This section asks which of 13 crystals of space group P4/mmm reaches a mean nearest-neighbour distance of 3.13 Å, to within 0.03 Å. Candidates are calculated one by one with PBE+D3(BJ) in GPAW 26.7.0. The mean atomic mass of each candidate is already known and listed below.

```
candidate   mean atomic mass (u)
AlAg                          67
Na2ClF                        25
CuI2                         106
LiAg                          57
BiSe3                        111
Te                           128
Na4SrS2F2                     31
K2CaH2Br2                     40
CuBr2                         74
K2CdH2Br2                     50
Tl2BiSb                      185
CaAg2H2Cl2                    47
Al3Cu                         36
```

Within crystals of space group P4/mmm, earlier results show a trend. Those whose mean atomic mass is higher mostly have a mean nearest-neighbour distance that is larger. This trend guides which candidate is taken next.

Beginning with BiSe3, the calculated mean nearest-neighbour distance is 2.75 Å. Being below the target, this calls for a candidate with a higher mean atomic mass. Tl2BiSb, at 185 u, gives 3.34 Å. Since the result is too high, Te is chosen next for its lower mean atomic mass of 128 u. It yields 3.13 Å. The target was 3.13 Å, and this result lies within the tolerance. This crystal is therefore the one that was sought.